At which number of layers does the band gap of PtSeS (P-3m1) come to 0.76 eV within 0.07 eV? This was determined from a series of rev-vdW-DF2 calculations performed with VASP 6.6.1. Runs are available at 1, 2, 3 and 4 layers and at no other settings.

A calculation at 3 layers gives a value of 0.29 eV. The result is under the target. A second calculation at 2 layers, performed to find out which direction to follow, gives 0.74 eV. With the target of 0.76 eV now matched within the tolerance, the search ends after two runs.